## Finding the biaxial strain in the (001) plane that gives Sr2SeSO2 (Cc) a desired minimum direct gap

We next determine the biaxial strain in the (001) plane that gives Sr2SeSO2 (Cc) a minimum direct gap of 1.291 eV, within 0.020 eV, through a series of PBEsol calculations in GPAW 26.7.0. Runs are available at 0, +1, +2 and +3 % and at no other settings.

At 0 %, the starting point, the result is 1.123 eV. Because the first run was already at a limit of the range and came out too low, the remaining choices all fall on one side. +1 % was next in line and produced 1.188 eV. A straight line through the last two runs reaches the target at about +2.6 %. The nearest available setting is +3 %, which gives 1.348 eV. From a straight line through the last pair of results, the target should be reached near +2.3 %. The nearest setting available to us is +2 %, and it yields 1.260 eV. We could not find a setting within the tolerance of the target. The neighbouring settings +2 % and +3 % give results on either side of 1.291 eV, and +2 % is the closer one at 1.260 eV. A linear estimate between them reaches the target near +2.4 %.